# Screening crystals that contain lanthanum for a chosen band gap

Task: among 10 crystals that contain lanthanum, find one whose band gap is 3.369 eV, within 0.200 eV. Candidates are computed one after another. We use LAK in VASP. The geometry of each crystal was first relaxed with PBE. Below, each candidate appears with its known mean atomic mass.

| candidate | structure | mean atomic mass (u) |
|---|---|---|
| BaLaSn2O6 | R32 | 61.0 |
| NaLaO2 | I4_1/amd | 48.5 |
| LaScO3 | P3m1 | 46.4 |
| La2ZnNiSe6 | R-3 | 87.6 |
| La2ZnNiO6 | R-3 | 49.8 |
| NaLaBi | I4/mmm | 123.6 |
| LaVSO2 | P4/mmm | 50.8 |
| LaScAl2O6 | R32 | 33.4 |
| La2AlFeO6 | I4/m | 45.7 |
| La2AlCo2As | P4mm | 82.9 |

Among crystals that contain lanthanum, a higher mean atomic mass mostly goes with a smaller band gap. Earlier results show this. We use it to pick the next candidate.

The search begins with LaScAl2O6. It gives 4.371 eV.

The value is too high. We choose NaLaO2, whose mean atomic mass is higher, at 48.5 u. It returns 3.687 eV.

The last two results define a straight line. It reaches the target at a mean atomic mass of roughly 55.5 u. The nearest candidate left is LaVSO2, at 50.8 u, which gives 0.000 eV.

The result lies below the target. So we move to a lower mean atomic mass. La2ZnNiO6, with 49.8 u, gives 1.309 eV.

Result: no crystal found. According to the rule that guided the search, the mean atomic mass should fall between 48.5 u and 49.8 u. The untried candidates all lie outside this range. The nearest value came from NaLaO2, with 3.687 eV. In total, four runs were made.